### Tuning the transverse strain of AlN (wurtzite) by strain along [0001] under uniaxial stress

This memo records a search for the strain along [0001] under uniaxial stress at which AlN (wurtzite) reaches a transverse strain of -0.163 %, give or take 0.030 %. All runs use r2SCAN in VASP 6.6.1. For this check, calculations are possible at -1.6, -0.8, +0.8 and +1.6 % only, and I cannot add intermediate settings.

Starting point: -1.6 %, with a result of 0.324 %. It is known that a crystal that is stretched in one direction usually shrinks across it. The value I have is too high, so I stepped to +0.8 % on the appropriate side and obtained -0.147 %. This value is acceptable, and I stopped the search.